Here we search for the pressure that brings the lattice parameter a of CO2 (P6_222) to 4.237 Å, to within 0.004 Å. Each trial is a calculation with r2SCAN in VASP. Only 0, 3, 6, 9 and 12 GPa are available as settings for the runs, and any answer must be chosen from among them.

We begin with a first run at 6 GPa, which gives 4.217 Å.

With a value that is too low, we can use what physics tells us to pick the next setting. In this case pressure usually shortens the lattice parameters, which points toward 0 GPa, and that setting gives 4.255 Å.

From a linear estimate based on the latest two runs, the target should be reached at about 2.8 GPa. We choose 3 GPa as the nearest setting and obtain 4.236 Å.

This is close enough to 4.237 Å to count as a match, so no further runs are needed. In total we made three runs.